The aim is a band gap of 3.597 eV for CsScTl2F6 (I4/m), with a tolerance of 0.020 eV. The required pressure is located by a series of WC calculations in GPAW. The calculations were carried out on structures that had already been relaxed with r2SCAN. The settings considered here are restricted to 0, 2, 4 and 8 GPa.

Starting at 0 GPa, the calculation gives 3.986 eV. Since the result at the outermost setting already exceeded the target, only settings on one side were left. The calculation was then repeated with 4 GPa, which gave 3.788 eV. A straight line through the last two runs reaches the target at about 7.9 GPa. The nearest available setting, 8 GPa, gives 3.608 eV. The target is thus reached within the tolerance, and the search was completed after three runs.